Finding the share of Ni replaced by Co that gives NiH (rock salt) the wanted density

We want the share of Ni replaced by Co at which NiH (rock salt) has a density of 7.751 g/cm³, within 0.006 g/cm³. The calculations for this are done with PET-OMat-S in UPET. For this question, the runs are limited to 0, 25, 50, 75 and 100 %. Other settings cannot be computed here.

For a start, we try 50 %, which gives 7.785 g/cm³. Since the value is too high and we do not yet know which way to go, we add a run at 75 %, which gives 7.814 g/cm³. The linear estimate from the last two runs is about 21 %. The closest setting we can use is 25 %, which gives 7.772 g/cm³. The last step went the right way but not far enough, so we go further, to 0 %. This gives 7.748 g/cm³. This result is within the tolerance, and we are done after four runs. Interpolating between the runs, the value would be exactly 7.751 g/cm³ at about 3.1 %.